Tuning the mean nearest-neighbour distance of Ti2Ta2NbVC6 (Amm2) by strain along [001] under uniaxial stress

This study addressed the strain along [001] under uniaxial stress required for a mean nearest-neighbour distance of 2.0950 Å in Ti2Ta2NbVC6 (Amm2), within 0.0040 Å. The mean nearest-neighbour distance was calculated with CHGNet 0.3.0 using the chgnet package. Only the settings -4.5, -3, -1.5 and 0 % were available for the calculations.

The first run, at 0 %, gave 2.1532 Å.

The value obtained so far was too high. Since stretching a crystal usually moves its atoms apart, the search moved to -3 %, which gave 2.0957 Å.

With this value within the tolerance, the search ended.